In this exercise we ask at which biaxial strain in the (001) plane the volume per atom of YAs (rock salt) reaches 23.5 Å³, within 0.1 Å³. We answer the question with PET-OMat-S calculations in UPET 0.3.1. Only -4.5, -3, -1.5 and 0 % are available as settings for the runs, and any answer must be chosen from among them.

As a starting point we take 0 %, and the result is 24.8 Å³. Our current result is too high, and we know that stretching a crystal usually gives it more volume. This tells us which side of the range to search, and the next run, with -3 %, gives 23.5 Å³. This result is within the tolerance, which completes the search.